The aim of this search is to find which of 10 crystals that contain beryllium has a minimum direct gap of 1.892 eV, within 0.300 eV. The minimum direct gap is calculated with r2SCAN in the unnamed plane-wave code for one candidate at a time. The known values of the mean atomic mass for the candidates are collected in the following table.

| candidate | structure | mean atomic mass (u) |
|---|---|---|
| La2BeSb2Se | P-6m2 | 102 |
| BeCd4Te4Se | R3m | 105 |
| BeCd2Se2S | I-4m2 | 71 |
| BeCd4Se5 | I-4 | 85 |
| Zn3BeS4 | P-43m | 42 |
| Be4SeS3 | P-43m | 26 |
| BeO | zinc blende | 13 |
| Be2Cd2Te3Se | C2 | 88 |
| BeO | wurtzite | 13 |
| ZnBeSe2 | Pmn2_1 | 58 |

The choice was guided by a trend seen in earlier results for crystals that contain beryllium, namely that a higher mean atomic mass mostly comes with a smaller minimum direct gap.

The search begins with BeCd4Se5, for which the calculation gives 1.487 eV.

This is too low, so a crystal with a lower mean atomic mass is tried next: ZnBeSe2, whose mean atomic mass is 58 u. It gives 2.911 eV.

The last two results define a straight line that reaches the target at a mean atomic mass of about 77 u. Of the candidates not yet calculated, BeCd2Se2S (71 u) is closest, and its result is 1.722 eV.

This crystal is therefore the one that was sought, found after three runs.